The task: among 13 crystals that contain tin, find one with a maximum zone-centre phonon frequency without LO shift of 467.4 cm⁻¹, within 30.0 cm⁻¹. Each candidate is calculated in turn with r2SCAN+rVV10 in VASP.

Each candidate has a known mean nearest-neighbour distance. These values come from earlier calculations and are listed below.

```
candidate	structure	mean nearest-neighbour distance (Å)
CdSn3O4	P4mm	2.1959
SnPBr	P3m1	2.6843
SnP	rock salt	2.7683
TiSnPb2O6	P4/mmm	2.1293
HfSnS4	P-3m1	2.5538
SnPbO2	P4mm	2.2254
SiSnC2	R3m	1.8225
GeSnO4	Cmmm	1.9234
SnS2	CdI2 type	2.5699
SnSeS	P-3m1	2.6272
Hg2Sn	antifluorite	2.9974
SnSe	Cmcm	2.7076
MoSnS4	P2/m	2.4432
```

The choice is guided by earlier results. In crystals that contain tin, a larger mean nearest-neighbour distance mostly comes with a lower maximum zone-centre phonon frequency without LO shift.

1. We start with GeSnO4. The result is 831.8 cm⁻¹.
2. The value is above the target. Next is MoSnS4, with a larger mean nearest-neighbour distance of 2.4432 Å. It gives 347.3 cm⁻¹.
3. By a straight line through the last two points, the target needs a mean nearest-neighbour distance near 2.3143 Å. SnPbO2 is closest, at 2.2254 Å, and gives 457.4 cm⁻¹.

Close enough. This is the crystal with a result near 467.4 cm⁻¹, and no more candidates are needed.